Finding the biaxial strain in its plane that gives ZrSnTe2S2 (single layer) a target mean nearest-neighbour distance

At what biaxial strain in its plane does the mean nearest-neighbour distance of ZrSnTe2S2 (single layer) come to 2.648 Å, within 0.001 Å? To find out, we ran WC calculations in GPAW 26.7.0 at several settings. The settings open to us are -0.75, 0, +0.75 and +1.5 %, and no runs are possible in between.

Starting from 0 %, the result is 2.654 Å. Our current value is too high. Physics points the way here: stretching a crystal usually moves its atoms apart. Following that, we moved to -0.75 % and obtained 2.648 Å. The result is within the tolerance, which completes the search after two runs.